### Searching among point defects in crystals that contain arsenic for a given maximum gap near the Fermi level

Calculations with PBE in Quantum ESPRESSO are used to find which of 9 point defects in crystals that contain arsenic reaches a maximum gap near the Fermi level of 0.22 eV, within 0.03 eV. We go through the candidates one by one.

We start from values found in earlier calculations. The following table gives the change in volume per atom for each candidate.

| candidate | crystal structure | defect | change in volume (%) |
|---|---|---|---|
| AlGa4As4P | R3m | Sb-doped, cell of 30 atoms | 1.6 |
| B2SbAs | P-4m2 | 10% Ge | 0.0 |
| Al5SbAs4 | R3m | C-doped, cell of 30 atoms | -4.5 |
| Ga6SbAs2P3 | P3m1 | S-doped, cell of 36 atoms | 0.0 |
| Al5As4P | R3m | S-doped, cell of 40 atoms | -0.1 |
| FeAs2 | Pnnm | 25% P | -4.3 |
| Al5GaAs3P3 | Cm | Sb-doped, cell of 24 atoms | 2.1 |
| Al3Ga3AsP5 | P1 | Pb-doped, cell of 36 atoms | 2.5 |
| GaInAsP | R3m | 14.3% Zn | -2.0 |

For point defects in crystals that contain arsenic, earlier results suggest a pattern. Where the change in volume per atom is larger, the maximum gap near the Fermi level is mostly larger as well. We let this guide the search.

Our first calculation is for Sb-doped Al5GaAs3P3. The maximum gap near the Fermi level is 1.13 eV.

We are above the target, so the next crystal should have a smaller change in volume per atom. FeAs2 with 25% P fits, with -4.3 %, and gives 0.23 eV.

That is close enough to 0.22 eV, and the search ends with this crystal.